### The work function of NiPdSiGe (Pmn2_1) as a function of thickness of a film with (100) faces: locating a target value

Our question concerns NiPdSiGe (Pmn2_1): which thickness of a film with (100) faces yields a work function of 4.460 eV within 0.007 eV? We proceed by running PBE calculations in the unnamed plane-wave code. Calculations are available only at 5, 6.7, 8.4 and 10 Å, so the answer has to be one of these settings.

The first run, at 6.7 Å, gives 4.509 eV. The value is above the target. With only one point we cannot tell the direction, so we try 5 Å as well, which gives 4.456 eV. The result is therefore acceptable and no further runs are needed.